Calculations with CP2K at the PBE level are used to find the thickness of a film with (001) faces at which SiO2 (P4_12_12) has a minimum direct gap of 3.58 eV ± 0.02 eV. No runs are provided outside the set 5.3, 7.1, 8.9 and 10.7 Å.

At 8.9 Å, the first calculation yields 3.52 eV. The value is below the target, and the direction of change is not yet known. A second run at 10.7 Å gives 3.58 eV. This is within the tolerance, and the search ends.